Among 8 crystals of space group P4mm, I looked for one with a band gap of 2.248 eV, within 0.070 eV, calculating one at a time with G0W0@PBEsol in VASP. Relaxation of the structures was done earlier, with PBE+D3(BJ).

Below is the mean atomic mass of each candidate, which was known beforehand.

```
candidate  mean atomic mass (u)
MgZrO3                    32.71
Bi2IBrO2                 109.46
MgHfO3                    50.16
MgGeO3                    28.99
MgTiO3                    24.03
Cu2ICl                    72.36
Ag2ICl                    94.52
Sb2IBrO2                  80.39
```

For crystals of space group P4mm, previous results suggest that the mean atomic mass and the band gap mostly move in opposite directions. Candidates with a higher mean atomic mass should therefore have a smaller band gap, and I chose on that basis.

The first candidate was MgTiO3, and its band gap came out as 4.573 eV. To bring the value down, I chose Ag2ICl, with a higher mean atomic mass of 94.52 u, and it gave 2.233 eV. Since this is within the tolerance, this crystal is the answer, found after two runs.